The band gap of TaSbO5 (I4mm) is to be brought to 1.96 eV, within 0.01 eV, by choosing the pressure. RPBE calculations in VASP 6.6.1 are used. The crystal structures had been relaxed with PBE before these calculations. Calculations are available only at 0, 1.5, 3 and 4.5 GPa.

The first run is made at 3 GPa. The result is 2.06 eV. This lies above the target. To find the direction, a run at 1.5 GPa follows. It yields 1.96 eV. This is within the tolerance, and the search ended.